**Searching crystals of space group P-3m1 for a wanted electronic permittivity**

We search 11 crystals of space group P-3m1 for one whose electronic permittivity equals 3.2 within 0.2. Each candidate in turn gets a calculation with PBEsol in Quantum ESPRESSO 7.5. Earlier calculations provide the following values of the band gap for the candidates.

| candidate | band gap (eV) |
|---|---|
| KAgBr2 | 2.123 |
| SrCa2Se3 | 1.900 |
| Cd2HgF6 | 1.722 |
| KAlMo2O8 | 3.959 |
| Sc2Ga3InN6 | 1.407 |
| Ca2HN | 1.625 |
| Y2InN3 | 1.239 |
| Ba2HN | 1.450 |
| Sr2HN | 1.743 |
| Al2InN3 | 2.479 |
| Li2SnN2 | 2.052 |

Earlier results for crystals of space group P-3m1 show that those with a larger band gap mostly have a lower electronic permittivity, and this guides the choice of the next candidate. For Y2InN3, the first candidate, the calculated electronic permittivity is 9.1. Too high, so we pick a crystal with a larger band gap, namely KAlMo2O8 at 3.959 eV. It yields 3.1. So the search ends here, with the crystal it looks for.